The aim is to find, among 9 crystals of space group Pm that contain germanium, a crystal with a density of 11.064 g/cm³ within 0.200 g/cm³. Candidates are calculated one after another with PBEsol in GPAW 26.7.0.

The table below lists the mean atomic mass of each candidate, which is already known.

| candidate | mean atomic mass (u) |
|---|---|
| Co2NiPtGe4 | 82.77 |
| Ni2Ir2SiGe3 | 93.48 |
| GePb6C | 165.98 |
| Si3Ge5 | 55.93 |
| PdPt2RuSi2Ge2 | 99.89 |
| Co2Ni2SiGe | 55.99 |
| GeSn5N8 | 55.59 |
| SiGe4Sn2Pb | 95.40 |
| Zn3Au3GeSn | 122.30 |

For crystals of space group Pm that contain germanium, earlier results suggest that the mean atomic mass and the density tend to rise together. Candidates with a higher mean atomic mass are therefore expected to have a higher density.

For Co2Ni2SiGe, the first candidate, the calculated density is 8.527 g/cm³. To bring the value up, the search moves to a higher mean atomic mass. With 93.48 u, Ni2Ir2SiGe3 is chosen, and it gives 11.113 g/cm³. This is the crystal that was sought, and no further candidates need to be checked.